Here we look for the pressure at which the electronic permittivity of BeS (wurtzite) equals 5.26, within 0.02, based on PBE calculations in VASP. Runs are available only at the following settings: 0, 5, 10 and 20 GPa.

A first run at 5 GPa yields 5.36. Too high so far. To find out which way to move, a second run is done at 10 GPa, with a result of 5.45. A linear estimate from the last two runs points to about -0.6 GPa. The run is made at 0 GPa, the nearest available setting, and yields 5.27. That falls within the tolerance, which completes the search in three runs.